Among 12 crystals of three elements, we search for one with a mean nearest-neighbour distance of 2.5694 Å within 0.0300 Å, calculating each candidate separately with PET-OMat-S in UPET. The candidates and their known mean atomic masses are listed in the table.

| candidate | mean atomic mass (u) |
|---|---|
| DyNi2Si2 (I4/mmm) | 67.2 |
| Mn3Ni3Ge2 (Amm2) | 60.8 |
| ZrTiH2 (Pmm2) | 35.3 |
| NbNiSi2 (Pmm2) | 51.9 |
| Li2NiAs2 (Cmcm) | 44.5 |
| SrGaSi (Pmna) | 61.8 |
| Sc2AlAs3 (Immm) | 56.9 |
| GaInPt (half-Heusler) | 126.5 |
| AlGaCo2 (P4/mmm) | 53.6 |
| AlCu3Pt4 (I4/mmm) | 124.7 |
| Si5GeC2 (Cmm2) | 29.6 |
| WSiC2 (P-4m2) | 59.0 |

Earlier results for crystals of three elements show that those with a higher mean atomic mass mostly have a larger mean nearest-neighbour distance. This was used to guide the choice of the next candidate.

We start with ZrTiH2, which gives a mean nearest-neighbour distance of 1.9403 Å. Too low, so a crystal with a higher mean atomic mass is tried: AlCu3Pt4, at 124.7 u, which gives 2.6357 Å. Too high, so a crystal with a lower mean atomic mass is tried: DyNi2Si2, at 67.2 u, which gives 2.4517 Å. The search ends here without a match. After three runs, the results and the search rule place the mean atomic mass of the wanted crystal between 67.2 u and 124.7 u, but no remaining candidate falls in that interval. AlCu3Pt4 came closest at 2.6357 Å.